Among 10 films that contain arsenic, I want one whose electron affinity is 3.820 eV, within 0.020 eV. I run PBE+D3(BJ) in CP2K 2026.2, one candidate after another. The structures were relaxed beforehand with PBEsol.

The band gap of every candidate is already known from earlier calculations. I list them here.

\begin{tabular}{lrrr}
\hline
candidate & crystal structure & film & band gap (eV) \\
\hline
In5As2P3(100) & I-4m2 & 8.4 Å & 1.1 \\
BAs(110) & zinc blende & 21.9 Å & 0.3 \\
LaZnAgAs2(11-20) & P3m1 & 8.6 Å & 0.7 \\
Ga3In2As4P(100) & I-4m2 & 4.1 Å & 1.3 \\
AlGa4AsP4(100) & Imm2 & 3.9 Å & 1.8 \\
Al4SbAsP2(11-20) & R3m & 4.0 Å & 1.9 \\
Ga3Sb2As(100) & I-4m2 & 8.4 Å & 0.4 \\
Ga2InAs2P(11-20) & P3m1 & 8.1 Å & 1.1 \\
Al2Ga2SbAs3(11-20) & R3m & 10.2 Å & 0.5 \\
Ga2InAs3(110) & Cmc2\_1 & 8.0 Å & 1.3 \\
\hline
\end{tabular}

For films that contain arsenic, I know from earlier results that the electron affinity is mostly smaller when the band gap is larger. I pick candidates accordingly.

Al4SbAsP2(11-20) comes first. It gives 3.764 eV. Too low a result was obtained, and the next candidate, AlGa4AsP4(100), was picked for its smaller band gap of 1.8 eV. Its result is 3.833 eV. This crystal fits, which ends the search.